Using PBEsol in CP2K, I went through 11 crystals that contain niobium one at a time to find one with a formation energy of -0.73 eV/atom, allowing 0.10 eV/atom.

For each candidate, the volume per atom from earlier calculations is shown in the table.

```
candidate            volume per atom (Å³)
LaNbSn2O6 (P4/mmm)                   16.1
NbWSi3Ge (Cm)                        14.5
Ba3SrTaNbS9 (P3m1)                   26.9
HfNb3Si4 (Pmmn)                      16.0
NbInO4 (P-4m2)                       11.3
YNbPt2 (Amm2)                        18.9
Sc2TaNbO8 (P2)                       11.5
NbAl (P4/mmm)                        16.7
KSrTaNbO6 (F-43m)                    12.9
Hf3Nb2O10 (I4/mmm)                   10.3
Hf3Nb2Se10 (I4/mmm)                  22.1
```

Earlier results for crystals that contain niobium showed that those with a larger volume per atom mostly had a higher formation energy, so I used that to guide the choice. I started with KSrTaNbO6, which gave -2.90 eV/atom. Too low, so I moved to a larger volume per atom and tried Hf3Nb2Se10, whose volume per atom is 22.1 Å³. The result was -0.72 eV/atom. That matched the target of -0.73 eV/atom within the tolerance, which made this crystal the answer.